For W4TeSe4S3 (Cm), we looked for the share of W replaced by Nb at which the density of states near the Fermi level was 0.530 states/eV per atom, give or take 0.020 states/eV per atom. We ran rev-vdW-DF2 in Quantum ESPRESSO 7.5 at one setting after another. We could only run calculations at 25, 50, 75 and 100 %, so we limited the search to these settings.

The first run, at 100 %, gave 0.741 states/eV per atom. We had started at one end of the range, and the result there was already too high. Because no setting lay further out on that side, the search could only continue in the other direction. The next run used 50 % and returned 0.518 states/eV per atom. That result fell within the tolerance of the target, and we ended the search after two runs. For reference, interpolation between the runs suggested that exactly 0.530 states/eV per atom lay at about 52.7 %.